This search targets a Young's modulus of 195 GPa (within 5 GPa) for Ni4Si3Ge (Pm), varying the share of Ni replaced by Co. All runs use PET-OMat-S in UPET. Runs can be performed at 25, 50, 75 and 100 %, but not at any intermediate setting.

We start at 75 %, which gives 205 GPa. Too high so far. To see which way to move, we add a run at 25 %, giving 176 GPa. By a linear estimate the target lies near 58 %. The nearest setting we can use is 50 %, which gives 182 GPa. We close the search with 75 % as the best setting, at 205 GPa, though it is outside the tolerance. The target of 195 GPa lies between the results for the neighbours 50 % and 75 %, and a straight line between them meets it at about 64 %.